**Determination of the strain along [001] under uniaxial stress at which Si3Ge3SnC (Cm) attains a prescribed volume per atom**

Calculations with GFN1-xTB, performed in tblite, are used to find the strain along [001] under uniaxial stress that brings the volume per atom of Si3Ge3SnC (Cm) to 20.712 Å³ within 0.010 Å³. The set of settings for which runs are possible is limited to -1.2, 0, +1.2 and +2.4 %.

At 0 %, a value of 20.527 Å³ is obtained. Because stretching a crystal usually gives it more volume, and the current value is too low, the search was moved to +2.4 %. There, 20.717 Å³ was obtained.

This is within the tolerance of the target, 20.712 Å³, and the search was ended after two runs. The setting that would give exactly 20.712 Å³ is estimated by interpolation to be about +2.34 %.